Screening crystals of two elements by band gap

Using revM06 in VASP, I calculate the band gap of one candidate at a time until one of 8 crystals of two elements reaches 2.7 eV, within 0.2 eV.

For each candidate, the mean nearest-neighbour distance is known from earlier calculations and is given here.

```
candidate     structure  mean nearest-neighbour distance (Å)
Al2O3              R-3c                                 1.85
HgSe           wurtzite                                 2.67
Ga2O3              R-3c                                 1.92
Mg2C       antifluorite                                 2.33
YN            rock salt                                 2.45
HgTe           wurtzite                                 2.83
HgS            wurtzite                                 2.57
Ca2C       antifluorite                                 2.73
```

I choose the next candidate using a trend from earlier results: in crystals of two elements, a larger mean nearest-neighbour distance mostly comes with a smaller band gap.

For HgS, the first crystal I calculate, the result is 1.8 eV. Too low, so the next candidate should have a smaller mean nearest-neighbour distance. I pick YN, with 2.45 Å, which gives 2.7 eV. With this crystal I have found the one with 2.7 eV, after two runs in all.